The goal is a minimum direct gap of 6.67 eV, within 0.10 eV, among 12 crystals that contain aluminium. Each candidate is calculated in turn, using EV93 in VASP. All crystal structures used here come from an earlier relaxation with r2SCAN. For guidance, the known mean atomic mass of every candidate is listed here.

| candidate | structure | mean atomic mass (u) |
|---|---|---|
| AlAgSe2 | P3m1 | 73 |
| Al2CuAgO4 | P-6m2 | 36 |
| GaAl3N4 | R-3m | 26 |
| AlAgO2 | P3m1 | 42 |
| AlAgTe2 | P3m1 | 98 |
| MgAl2Se4 | I-42m | 56 |
| Al2O3 | R-3c | 20 |
| AlGaCu2S4 | I-4 | 44 |
| AlAgS2 | P3m1 | 50 |
| AlGaAu2S4 | I-4 | 77 |
| Al2GeSe | I-42d | 51 |
| LiAlS2 | I-42d | 25 |

Earlier results for crystals that contain aluminium show that those with a higher mean atomic mass mostly have a smaller minimum direct gap. This guides the choice of candidates.

For AlGaCu2S4, the first candidate, the result is 1.70 eV. Below target, so we choose a lower mean atomic mass. Al2O3 (20 u) gives 6.63 eV. The search is therefore over: this crystal meets 6.67 eV.